# Finding a crystal with the wanted density of states near the Fermi level among crystals that contain lanthanum

To find which of 8 crystals that contain lanthanum had a density of states near the Fermi level of 0.322 states/eV per atom (tolerance 0.030 states/eV per atom), I calculated the density of states near the Fermi level candidate by candidate using Quantum ESPRESSO 7.5 with AM05. Values of volume per atom for all candidates were available from earlier calculations, as follows:

```
candidate            volume per atom (Å³)
LaMg2 (cubic Laves)                 27.52
LaH2 (fluorite)                     14.71
LaSc2 (cubic Laves)                 29.33
LaTe (rock salt)                    32.74
LaAl2Ge2 (P-3m1)                    21.98
LaMg (CsCl type)                    30.18
LaZn5 (P6/mmm)                      17.20
La3InC (Pm-3m)                      27.78
```

For crystals that contain lanthanum, a larger volume per atom had mostly gone with a higher density of states near the Fermi level in earlier results. I chose candidates with that in mind. The first candidate was LaSc2, and its density of states near the Fermi level came out as 3.512 states/eV per atom. The result was above the target, so the next candidate needed a smaller volume per atom. I chose LaH2 (14.71 Å³), which gave 0.309 states/eV per atom. With this crystal inside the tolerance, the search was complete after two runs.